Using the unnamed code with LDA, runs at several settings were made to find the isotropic strain at which the volume per atom of BP (zinc blende) is 10.69 Å³, within 0.06 Å³. Only the settings -3, -2.5, -2, -1.5, -1, -0.5, 0, +0.5, +1, +1.5, +2, +2.5 and +3 % were available for the runs.

I started with a run at 0 %, which gives 11.32 Å³. It is known that a stretched lattice has more volume per atom. As the current value was too high, this pointed towards -1.5 %, and that run returned 10.82 Å³.

According to a straight line through the last two points, the target lies at about -1.89 %. The nearest setting that can be used is -2 %, which gives 10.65 Å³. This is close enough to the target of 10.69 Å³, so the search ended after three runs.

All the runs discussed so far are summarised below in the sequence in which they were performed.

```
strain (%)	volume per atom (Å³)
0	11.32
-1.5	10.82
-2	10.65
```